**Search among crystals of space group I-4m2 for a given maximum zone-centre phonon frequency without LO shift**

The question is which of 12 crystals of space group I-4m2 has a maximum zone-centre phonon frequency without LO shift of 114 cm⁻¹, within 20 cm⁻¹. The maximum zone-centre phonon frequency without LO shift is calculated for one candidate at a time with PET-OMAD-S in UPET 0.3.1.

Earlier calculations provide mean nearest-neighbour distance for all candidates, as summarised below.

```
candidate,mean nearest-neighbour distance (Å)
BaMgAgGe2,2.80
TaMoN,2.10
Au4NCl,2.19
AlIn2Sb2As,2.66
In2CuAsTe2,2.60
La2H2C,2.36
GaB2P3,2.05
BeCd2Se3,2.45
KLiZnTe2,2.90
Si9Ge,2.36
InGeSbTe4,2.95
Al5As2P3,2.40
```

Among crystals of space group I-4m2, maximum zone-centre phonon frequency without LO shift mostly falls as mean nearest-neighbour distance rises according to earlier results. This trend was used to pick the next candidate. Starting with La2H2C, a value of 1237 cm⁻¹ is found. To bring the result down, InGeSbTe4 was tried, having a larger mean nearest-neighbour distance of 2.95 Å. It gives 127 cm⁻¹. This crystal meets the tolerance and is the one that was looked for.